Our aim is a crystal with a formation energy of -0.4382 eV/atom, within 0.1000 eV/atom, among 11 crystals of space group F-43m that contain bismuth. We calculate candidates one after the other with r2SCAN in VASP. For every candidate, the mean atomic mass is known in advance. The table lists it.

| candidate | mean atomic mass (u) |
|---|---|
| InAuPdBi | 156.80 |
| KNaNbBiO6 | 46.00 |
| Rb2KBi | 104.75 |
| Ni2AuBi | 130.83 |
| Cu2AuBi | 133.26 |
| BaNaTiBiO6 | 51.32 |
| CsRbAgBiCl6 | 74.79 |
| Li2AuBi | 104.96 |
| BaNaHfBiO6 | 64.38 |
| Ag2AuBi | 155.42 |
| BaNaZrBiO6 | 55.65 |

The choice follows a trend from earlier results for crystals of space group F-43m that contain bismuth: where the mean atomic mass is higher, the formation energy is mostly higher.

Our first calculation, for InAuPdBi, yields a formation energy of 0.1337 eV/atom.

The last value lies above the target, so the next candidate needs a lower mean atomic mass. We choose Cu2AuBi (133.26 u), which gives 0.3449 eV/atom.

The result for Cu2AuBi moves away from the target, against the rule of thumb, so mean atomic mass does not decide everything. We continue the search. To bring the value down, we take Li2AuBi, a crystal with a lower mean atomic mass of 104.96 u. The result is -0.4699 eV/atom.

With -0.4699 eV/atom, Li2AuBi reaches the target of -0.4382 eV/atom. The search takes three runs.